For Si2N2O (Cmc2_1), find the strain along [100] under uniaxial stress at which the transverse strain comes to 0.164 % within 0.040 %. Each run is a calculation with PET-MAD-S 1.6+D3(BJ) in UPET. At settings other than -2, -1, +1 and +2 %, no runs are possible.

The first run, at −2 %, gives 0.336 %. Known from physics: a crystal that is stretched in one direction usually shrinks across it. With the current value too high, the search moves to +1 % and obtains −0.195 %. From the last two runs, a linear estimate gives about −1.0 %. Of the settings available, −1 % is nearest: 0.175 %. Here the result meets the target of 0.164 % within the tolerance, and the search is finished.